Which of the crystals that contain niobium reaches the wanted maximum zone-centre phonon frequency without LO shift

This search goes through 14 crystals that contain niobium until one reaches a maximum zone-centre phonon frequency without LO shift of 849.0 cm⁻¹ within 20.0 cm⁻¹. Calculations use SevenNet-l3i5 in SevenNet 0.13.0, one candidate at a time.

The mean nearest-neighbour distance of each candidate is known from earlier calculations:

```
candidate    structure  mean nearest-neighbour distance (Å)
Sr3ScNbO7         I4mm                                2.142
Ba2NbBiO6         Pmm2                                2.157
Hf2TaNb2C5         R3m                                2.264
TiTa2NbC4           Cm                                2.213
Nb2C         CdI2 type                                2.208
Ta3Nb3AlPt          R3                                2.669
SrLiZrNbO6       F-43m                                2.192
NbSi5SnC5           Pm                                1.934
LuNbO4           P-4m2                                2.091
NbAl2           P6/mmm                                2.662
Nb2Ag2Se3O3         R3                                2.261
YMg4NbO8           I-4                                1.926
Li2TaNbSe6         R-3                                2.603
TaNbN             P3m1                                2.181
```

For crystals that contain niobium, earlier results link a larger mean nearest-neighbour distance to a lower maximum zone-centre phonon frequency without LO shift in most cases. This trend guides which candidate is tried next.

1. The first candidate is Ta3Nb3AlPt, with a maximum zone-centre phonon frequency without LO shift of 291.2 cm⁻¹.
2. Too low. The next candidate, NbSi5SnC5, has a smaller mean nearest-neighbour distance of 1.934 Å and gives 879.3 cm⁻¹.
3. That is too high, so a crystal with a larger mean nearest-neighbour distance comes next: LuNbO4, with a mean nearest-neighbour distance of 2.091 Å. It gives 649.8 cm⁻¹.

The search ends here without a match. The results so far and the search rule put the wanted crystal at a mean nearest-neighbour distance between 1.934 Å and 2.091 Å, but none of the untried candidates falls in that range. The closest result was that of NbSi5SnC5, at 879.3 cm⁻¹.